The aim was to find the strain along [110] under uniaxial stress that brings the Fermi velocity of TiNbN2 (P4/mmm) to 7.948 ×10⁵ m/s, within 0.007 ×10⁵ m/s. I calculated it with PBE in CP2K. The answer has to come from runs at -1, -0.5, 0, +0.5 and +1 %, as I cannot run at any other setting.

The first run, at 0 %, gives 8.063 ×10⁵ m/s. This is above the target. To learn which way to go, I made a second run at -0.5 % and obtained 8.087 ×10⁵ m/s.

That moved away from the target, so the next run was on the other side, at +1 %. The result is 7.952 ×10⁵ m/s. That result lies close enough to the target of 7.948 ×10⁵ m/s, and the search stops after three runs.